## Tuning the uniaxial stress of WMo3N4 (P2/m) by strain along [010] under uniaxial stress

The aim here is to find the strain along [010] under uniaxial stress at which the uniaxial stress of WMo3N4 (P2/m) reaches −5.2 GPa, within 0.5 GPa. The calculations use PBEsol in VASP 6.6.1. Only the settings -1, -0.5, +0.5 and +1 % were available for the calculations.

Starting with +1 %, we get 4.9 GPa.
The value so far is too high. Since more stretching needs more tensile stress, the next setting should lie on the side that corrects this, so we try −0.5 %, which gives −2.5 GPa.
Going by a straight line through the last two runs, the target lies at about −1.05 %. So the next run is at −1 %, the nearest possible setting, which gives −5.0 GPa.
Since the result now agrees with the target within the tolerance, no further runs are needed.